Tuning of AlF3 (ReO3 type) toward a target lattice parameter a by means of the share of Al replaced by In

For AlF3 (ReO3 type), the share of Al replaced by In is sought at which a lattice parameter a of 5.290 Å is obtained, with a tolerance of 0.040 Å. All runs were carried out with PET-MAD-S 1.6 in UPET 0.3.1. Only the settings 0, 33.3, 66.7 and 100 % could be sampled in the runs.

At 66.7 %, a value of 5.573 Å is obtained. This value is too high. Since a single run does not show in which direction the setting must be changed, a second calculation is performed at 100 %, which gives 5.843 Å. A straight line through the last two results reaches the target at about 32 %. The nearest available setting, 33.3 %, gives 5.308 Å. Since the deviation from 5.290 Å is within the tolerance, this setting was accepted and the search was terminated after three runs.